Using SIESTA with PBEsol, runs for CaCl2 (Pnnm) at different values of thickness of a film with (010) faces are made until the band gap comes within 0.006 eV of 5.242 eV. Only 9.6, 12.8, 16 and 19.2 Å are available as settings for the runs.

The search starts at 9.6 Å, which gives 5.292 eV.

With the starting run at the edge of the range and its value too high, all remaining candidates lie on one side. Result for 12.8 Å: 5.245 eV.

Close enough to 5.242 eV. Done after two runs.